Using Quantum ESPRESSO with PBE, we search for the strain along [010] under uniaxial stress at which ZrHfCo4Si4 (Cmmm) has a mean nearest-neighbour distance of 2.374 Å, to within 0.001 Å. Runs can be done at -3, -1.5, 0, +1.5 and +3 %, but not at any setting in between or beyond.

We start at 0 % and get 2.370 Å.

The current result is too low. Given that stretching a crystal usually moves its atoms apart, the setting +3 % is the sensible next step, and it yields 2.378 Å.

A straight line through the last two runs reaches the target at about +1.5 %. The nearest available setting is +1.5 %, which gives 2.374 Å.

This lies within the tolerance, and we stop here after three runs.

The table below lists every run described above, in the order in which they were made.

```
strain (%)  mean nearest-neighbour distance (Å)
0                                         2.370
3                                         2.378
1.5                                       2.374
```